# Matching a required lattice parameter c within crystals of space group P2/c

The task is to find, among 13 crystals of space group P2/c, one whose lattice parameter c equals 6.1576 Å within 0.0500 Å. Each candidate is calculated in turn with SevenNet at the SevenNet-l3i5+D3(BJ) level. The candidates are listed below together with their known mean atomic mass.

| candidate | mean atomic mass (u) |
|---|---|
| HfCl4 | 64.1 |
| TaBi2AsO8 | 66.8 |
| NaMnO2 | 27.5 |
| TaNbBi2O8 | 68.3 |
| ZrBr4 | 82.2 |
| TaBi2PO8 | 63.2 |
| NbInO4 | 45.3 |
| Hf2N2O | 80.2 |
| HfSnO4 | 60.2 |
| ZrCl4 | 46.6 |
| ZnWO4 | 52.2 |
| HfTiO4 | 48.4 |
| YTaO4 | 55.6 |

In earlier results for crystals of space group P2/c, the mean atomic mass and the lattice parameter c mostly rise together: a higher mean atomic mass is accompanied by a larger lattice parameter c. The choice of candidates follows this trend.

The first candidate is NbInO4, and its lattice parameter c comes out as 5.1927 Å.

Since the result is too low, a higher mean atomic mass is required. The candidate HfCl4 (64.1 u) gives 6.1866 Å.

This crystal is accordingly taken as the one that was looked for, and no further crystals are examined.